# Identification of a crystal with the required band gap among crystals of space group R3m

Among 9 crystals of space group R3m, one with a band gap of 0.891 eV within 0.080 eV is searched for. Each candidate is calculated in turn with LDA using Elk 10.4.9. The calculations were based on structures previously relaxed with PBE. Known values of the mean atomic mass for all candidates are as follows.

```
candidate  mean atomic mass (u)
Si3Ge                      39.2
GaAlAs2                    61.6
Mg2AsBr                    50.9
LiBS2                      20.5
MgSnAs2                    73.2
BaTiO3                     46.6
AlGaAsP                    50.7
SrTiO3                     36.7
Hf2NbN2                    95.6
```

Among crystals of space group R3m, a higher mean atomic mass has mostly been found together with a smaller band gap in earlier calculations, and the search is guided accordingly.

1. A band gap of 0.000 eV is obtained for Hf2NbN2, the first candidate.
2. Too low. A lower mean atomic mass is chosen next, that of MgSnAs2 (73.2 u), which yields 0.000 eV.
3. This is too low, so a crystal with a lower mean atomic mass is taken next: Mg2AsBr, with 50.9 u. It gives 0.000 eV.
4. The result is too low. LiBS2, whose mean atomic mass is lower at 20.5 u, follows and gives 0.936 eV.

The crystal sought is thus identified after four runs.